There are 11 crystals of three elements to choose from, and the goal is a band gap of 5.4 eV within 0.2 eV. Candidates are calculated in turn with evGW@r2SCAN in VASP. Before these calculations, the structures had been relaxed with r2SCAN.

The table below gives the known mean atomic mass of each candidate.

<table>
<tr><th>candidate</th><th>structure</th><th>mean atomic mass (u)</th></tr>
<tr><td>MgZnS2</td><td>R3m</td><td>38</td></tr>
<tr><td>AlIn6Sb7</td><td>R3</td><td>112</td></tr>
<tr><td>Ga3InSb4</td><td>P-43m</td><td>101</td></tr>
<tr><td>LiAlS2</td><td>P6_3/mmc</td><td>25</td></tr>
<tr><td>Be5CdTe6</td><td>P31m</td><td>77</td></tr>
<tr><td>LaNbO4</td><td>I4_1/a</td><td>49</td></tr>
<tr><td>AlCuS2</td><td>P6_3/mmc</td><td>39</td></tr>
<tr><td>MgZnO2</td><td>R3m</td><td>30</td></tr>
<tr><td>K3AsS4</td><td>I-42m</td><td>40</td></tr>
<tr><td>HgCdSe2</td><td>Cm</td><td>118</td></tr>
<tr><td>CaWSe4</td><td>I4_1/a</td><td>90</td></tr>
</table>

For crystals of three elements, earlier results link a higher mean atomic mass to a smaller band gap in most cases. This is used to pick the next candidate.

1. I started with Be5CdTe6 and got a band gap of 3.2 eV.
2. The result is below the target, so I moved to a crystal with a lower mean atomic mass, namely K3AsS4 at 40 u. It gives 5.4 eV.

This is close enough to 5.4 eV, and the search ends here after two runs.